Which of 9 crystals that contain sodium has a mean nearest-neighbour distance of 2.98 Å, within 0.05 Å? We calculate the mean nearest-neighbour distance candidate by candidate with WC in GPAW. The mean atomic mass is already known for every candidate. The table lists it:

```
candidate            mean atomic mass (u)
KNaSe (Pnma)                           47
KNaTe (Pnma)                           63
NaGeNO (R3m)                           31
NaSeCN (R3m)                           32
Cs2NaYBr6 (Fm-3m)                      86
NaCNO (R3m)                            16
BaNaPdH3 (P6_3/mmc)                    45
NaZn2TlF6 (Pmm2)                       47
NaMgSb (P4/nmm)                        56
```

Earlier results for crystals that contain sodium show that those with a higher mean atomic mass mostly have a larger mean nearest-neighbour distance. This guides the choice of the next candidate. We begin with NaSeCN and find 1.69 Å. To raise the result, we pick KNaTe, whose mean atomic mass is higher at 63 u. The calculation gives 3.25 Å. A straight line through the two latest results points to a mean atomic mass near 58 u. Of the candidates left, NaMgSb (56 u) fits best. It gives 2.98 Å. This crystal matches the target of 2.98 Å, and the search stops after three runs.